### Reaching a wanted uniaxial stress in CaS (rock salt): a scan of the strain along [001] under uniaxial stress

For CaS (rock salt), the strain along [001] under uniaxial stress is varied until the uniaxial stress reaches 1.14 GPa within 0.30 GPa, with each run calculated by r2SCAN+rVV10 in VASP. At settings other than -2, -1, +1 and +2 %, no runs could be done.

At −1 %, the first calculation gives −1.46 GPa. Up to this point the value was too low. It is known that more stretching needs more tensile stress, so the search moved to +1 % and obtained 1.30 GPa. The result lies close enough to 1.14 GPa to count as a match, and the search stopped here. If the runs are interpolated, the setting for exactly 1.14 GPa is about +0.88 %.